Goal: find which of 13 crystals of space group Cm has a formation energy of -0.400 eV/atom, within 0.050 eV/atom. We calculate the formation energy one candidate at a time with PBE+D3(BJ) in GPAW 26.7.0. The volumes per atom of the candidates come from earlier calculations and are listed below.

```
candidate    volume per atom (Å³)
GaIn3S4                     24.86
NbMo2Se3S3                  18.64
TiSn2Se2S4                  22.29
NbMoO4                      11.79
ReWS4                       17.14
Ga4In2Se3S3                 24.57
ScCuI3Br                    30.82
Bi3SbTe3S3                  29.19
Hf3Se2S4                    22.48
Bi3SbTe6                    32.93
Ga5InSe6                    25.33
TaMoSe4                     20.20
W2MoSeS5                    17.71
```

Within crystals of space group Cm, earlier results show that a larger volume per atom mostly means a higher formation energy. The search relies on this rule for these crystals only. We begin the search at Hf3Se2S4, which yields -1.579 eV/atom. Below target, so a larger volume per atom is next: Bi3SbTe6 (32.93 Å³) gives -0.197 eV/atom. The linear estimate from the last two results points to a volume per atom near 31.40 Å³. The closest remaining candidate is ScCuI3Br, at 30.82 Å³. Result: -1.195 eV/atom. The search stops here after three runs. The results so far and the search rule put the wanted volume per atom between 30.82 Å³ and 32.93 Å³, but none of the untried candidates falls in that range. The closest result is -0.197 eV/atom for Bi3SbTe6.